Which of 14 crystals that contain tin has a band gap within 0.1 eV of 2.8 eV? Candidates are calculated one by one with LDA in SIESTA 5.4.2. Before the present calculations, each structure was relaxed with r2SCAN. The candidates and their known mean atomic mass are as follows.

```
candidate    structure  mean atomic mass (u)
Ca2ZrSnO6        Fm-3m                  38.6
HfCuSn           P-62m                 120.2
Ni3Sn       Cu3Au type                  73.7
Ge2SnTe2Se          Cm                  99.7
Si4SnC              Cm                  40.5
LiSn2BiO6           R3                  54.9
V3Sn             Pm-3n                  67.9
CoNiPd4Sn2        Pmmm                  97.6
Al2Ga2SnO8        C2/m                  33.9
SrCaSn2O6       P4/mmm                  46.1
SnSiO4            P321                  35.1
SiGe2SnO8         Cmmm                  35.0
SnAs2Te4         I-4m2                 111.3
IrSnSe          P2_1/c                 130.0
```

The candidates are crystals that contain tin. For such crystals that contain tin, earlier results link a higher mean atomic mass with a smaller band gap in most cases. The choice relies on this link.

The first calculation, for SiGe2SnO8, yields a band gap of 1.6 eV. The value falls short of the target, so the search moves to a lower mean atomic mass. Al2Ga2SnO8, at 33.9 u, gives 2.8 eV. This is within the tolerance. The search ends after two runs with this crystal.